To determine the biaxial strain in the plane normal to [001] that gives GaAs (zinc blende) a shortest interatomic distance of 2.414 Å (within 0.002 Å), I performed calculations with LDA in the unnamed code. Calculations are available only at the following settings: -2.5, -2, -1.5, -1, -0.5, 0, +0.5, +1, +1.5, +2, +2.5 and +3 %.

A first calculation at -0.5 % yields 2.422 Å.

It is known that stretching a crystal usually moves its atoms apart. With the current value too high, this points me towards -1.5 %, where the result is 2.413 Å. The result falls within the tolerance, and two runs were enough to reach it.